We looked for the strain along [0001] under uniaxial stress that brings the Fermi velocity of TaWN2 (P3m1) to 2.56 ×10⁵ m/s (tolerance 0.03 ×10⁵ m/s), calculating with r2SCAN in VASP. Calculations can only be run at the following settings: -2, -1, 0, +1 and +2 %.

We started at −2 %, which gives 3.05 ×10⁵ m/s.
Starting from an extreme setting gave a value above the target. That leaves only the settings on one side, and 0 % comes next, at 2.77 ×10⁵ m/s.
Right direction, not far enough: the run at +1 % yields 2.63 ×10⁵ m/s.
That step went the right way but not far enough, so we moved on to +2 %, which gives 2.55 ×10⁵ m/s.
That falls within the tolerance, which ends the search after four runs.
For exactly 2.56 ×10⁵ m/s, interpolation between the runs suggests about +1.87 %.